## Finding the thickness of a film with (11-20) faces at which As (R-3m) reaches a target surface energy

We want the thickness of a film with (11-20) faces at which As (R-3m) has a surface energy of 0.60 J/m². A tolerance of 0.01 J/m² is allowed. The runs use PBE in VASP. The setting is limited to a fixed set. It can take 5.7, 9.5, 13.3 and 17.1 Å, and nothing in between.

First run: 13.3 Å. Result: 0.65 J/m².

The result lies above the target. To see which way to move, we run at 5.7 Å. The value there is 0.53 J/m².

The target lies between the results at 5.7 Å and 13.3 Å. So the next run is at 9.5 Å, between the two. It gives 0.60 J/m².

That is close enough to 0.60 J/m². We stop here.